### Picking one of the crystals that contain gold by its formation energy

Here we search among crystals. There are 10 crystals that contain gold to choose from. We want a formation energy of −0.6747 eV/atom (within 0.0400 eV/atom). Each calculation uses Quantum ESPRESSO with LDA and covers one candidate.

The mean atomic mass needs no new calculation. Here are the known values for all candidates.

```
candidate    structure  mean atomic mass (u)
In2AgAuPt4      P4/mmm                   164
MnAuC2O6           R-3                    37
Sc3Au2Pt         P-3m1                   121
CuAuSn2           Pnnm                   124
LaAuSb2         P4/nmm                   145
BaAuSi2Ge         I4mm                    93
La2Co3AuSi4      P-4m2                    76
InAuO           P4/mmm                   109
KAuCl4          I4/mcm                    63
InAgAu3           P3m1                   163
```

Among crystals that contain gold, a higher mean atomic mass mostly goes with a higher formation energy. This guides our choice. We begin with BaAuSi2Ge. Its calculated formation energy is −0.4780 eV/atom. Since the value exceeds the target, the next candidate should have a lower mean atomic mass. This is La2Co3AuSi4, at 76 u, which yields −0.7019 eV/atom. That is our crystal. In total we made two runs.